At which thickness of a hydrogen-capped film with (010) faces does the ionisation energy of SiGe (Ama2) reach 5.210 eV, within 0.040 eV? Calculations with PBEsol in GPAW answer this question. Calculations can only be run at 5.5, 11.1, 16.6 and 22.2 Å.

A first run at 22.2 Å results in 4.497 eV. Because the opening run already used the outermost setting and came out too low, the search could move in one direction only. The next run used 11.1 Å, with the result 4.745 eV. Since the last step did not go far enough, 5.5 Å is tried next, giving 5.203 eV. Since the result falls within the tolerance of the target, the search ends.